Which pressure gives the wanted lattice parameter b for LiYS2O8 (Amm2)

The task is to find the pressure at which the lattice parameter b of LiYS2O8 (Amm2) reaches 6.574 Å, within 0.020 Å. Calculations with PET-OMat-S+D3(BJ) in UPET answer it. Settings are fixed in advance. They are 0, 5, 10 and 15 GPa, and runs are possible at these only.

The opening run uses 0 GPa. It yields 6.817 Å.
The value so far is too high. It is known that pressure usually shortens the lattice parameters. The next setting is therefore 10 GPa. It gives 6.572 Å.
This is within the tolerance. The search ends.
By interpolation, the setting for exactly 6.574 Å is about 9.92 GPa.